There are 9 films with (010) faces to choose from. We want one whose ionisation energy is 5.0 eV, within 0.1 eV, and we calculate one candidate at a time with PBE in VASP.

Before we begin, it helps to see what is known. Earlier calculations give the following band gaps for the candidates.

| candidate | crystal structure | film | band gap (eV) |
|---|---|---|---|
| Al5SbAs3P(010) | Imm2 | 8.2 Å | 0.8 |
| Si3Sn(010) | Fmm2 | 9.7 Å, H-capped | 0.8 |
| Ga3InN4(010) | Cm | 6.6 Å | 1.2 |
| Li4SiGeS6(010) | Cm | 17.7 Å | 2.4 |
| Al2Ga2InAs2P3(010) | Cm | 8.0 Å | 1.3 |
| Sc2Se3(010) | Pnma | 7.6 Å | 1.6 |
| Zn2Cd3TeSe4(010) | Cm | 8.6 Å | 1.5 |
| HfVSi4(010) | Amm2 | 7.1 Å | 0.0 |
| Cs3RbAg2Au6Se6(010) | – | 11 Å, Ag at the surface | 1.0 |

In earlier results for films with (010) faces, crystals with a larger band gap mostly show a higher ionisation energy. The choice of candidate follows this trend. The first candidate is Li4SiGeS6(010), which gives 6.0 eV. We are above the target, so the next crystal should have a smaller band gap. Al2Ga2InAs2P3(010) fits, with 1.3 eV, and gives 5.3 eV. Too high. To bring the value down, we move to a smaller band gap. The next candidate is Al5SbAs3P(010) with 0.8 eV, and it gives 5.0 eV. That value is near enough to the target, and we stop here with this crystal.